# Search over biaxial strain in the (0001) plane for the mean nearest-neighbour distance of ScAl2GaO6 (R3)

The question was at which biaxial strain in the (0001) plane the mean nearest-neighbour distance of ScAl2GaO6 (R3) reached 1.891 Å, within 0.001 Å. It was answered with PBEsol calculations in VASP 6.6.1. Runs were available for -2.25, -1.5, -0.75 and 0 %, and only for these.

At 0 %, the starting point, the result was 1.912 Å.

−0.75 % was run next and gave 1.905 Å. It lay on the side indicated by physics, since stretching a crystal usually moves its atoms apart and the value so far had been too high.

A straight line through the last two runs reached the target at about −2.25 %. The nearest available setting was −2.25 %, which gave 1.891 Å.

That met the target: at −2.25 %, the result was 1.891 Å, after three runs in all.